This search looks for the biaxial strain in the (001) plane that gives MnFeCo3Ni3 (P-4m2) a mean nearest-neighbour distance of 2.457 Å, allowing 0.004 Å. All runs are done in VASP with r2SCAN. For this search, runs are limited to -3, -2, -1 and 0 %.

Run 1 is made at 0 %. Result: 2.479 Å.

-2 % is chosen next because the value so far is too high and stretching a crystal usually moves its atoms apart. It gives 2.430 Å.

The last two runs define a straight line that meets the target at about -0.9 %. At -1 %, the nearest setting available, the result is 2.455 Å.

This meets the target of 2.457 Å within the tolerance, and the search is complete after three runs.